### CsI (rock salt) and biaxial strain in the (111) plane: a step-by-step search for a wanted band gap

Suppose we want the band gap of CsI (rock salt) to be 4.018 eV, within 0.006 eV. At which biaxial strain in the (111) plane does this happen? We find out through calculations with PBE, run in Elk. The structures used here were not relaxed with the same method but had been relaxed beforehand with PBEsol. Only 0, +1, +2 and +3 % are available as settings for the runs, and any answer must be chosen from among them.

Our first calculation, at 0 %, yields 4.056 eV. Since the first run sat at the edge of the available settings and its value was too high, all remaining candidates lie on one side. Of these, +2 % comes next, and it gives 3.984 eV. A linear estimate from the last two runs points to roughly +1.1 %. The nearest setting we can use is +1 %, which gives 4.021 eV. The result lies within the tolerance, which means the search is finished. Reaching 4.018 eV took three runs.